**How the in-plane stress of Si3Ge2SnC2 (Cm) responds to biaxial strain in the (001) plane**

We seek the biaxial strain in the (001) plane for which the in-plane stress of Si3Ge2SnC2 (Cm) equals 1.70 GPa within 0.20 GPa. The calculations are done with GFN1-xTB using tblite. Only the settings -1, -0.5, +0.5 and +1 % were available for the runs.

At -0.5 %, the calculation yields -0.89 GPa.

The value obtained so far is too low. Since more stretching needs more tensile stress, the search moves to +1 %. This run gives 1.75 GPa.

The result is within the tolerance. No further runs are needed.